The task is to find the biaxial strain in the (001) plane at which MgSc2S4 (spinel) has a strain normal to the plane of 2.7 %, within 0.4 %. The calculations use PBEsol in VASP. Runs are possible only at -3, -1.5, +1.5 and +3 %.

At -3 %, the first calculation gives 3.8 %.

So far the value is too high. It is known that a crystal that is stretched in a plane usually gets thinner across it. This points to +1.5 % as the next setting. The result is -2.2 %.

Joined by a straight line, the last two runs reach the target at about -2.2 %. So the next run is at -1.5 %, the nearest setting available. It gives 2.0 %.

The target 2.7 % is bracketed by two neighbouring settings, -3 % and -1.5 %. Both results lie outside the tolerance. So no setting is found. The closest is -1.5 %, which gives 2.0 %. Linear interpolation suggests about -2.1 %.